I now ask what biaxial strain in the (110) plane brings the maximum atomic spin moment of ReTe2 (Pa-3) to 0.49 μB, allowing a tolerance of 0.01 μB. To find out, I carried out a series of PBE calculations in the unnamed code. The available data are limited to the settings -1.6, -0.8, 0, +0.8 and +1.6 %.

I started the search at +1.6 %, where the value comes out as 0.58 μB. I began at one end of the range of settings, and the result there was too high. All remaining candidates lie on the opposite side, so the second run uses +0.8 %. It gives 0.55 μB. On a linear estimate from the last two runs, the target lies at about -0.80 %. The next run was therefore at -0.8 %, which is as close as the settings allow, and it gives 0.49 μB. This lies within the tolerance of the target, so I end the search here, after three runs.

For reference, I collect every run from this section in the following table, in the order in which they were carried out.

```
strain (%),max. spin moment of an atom (μB)
1.6,0.58
0.8,0.55
-0.8,0.49
```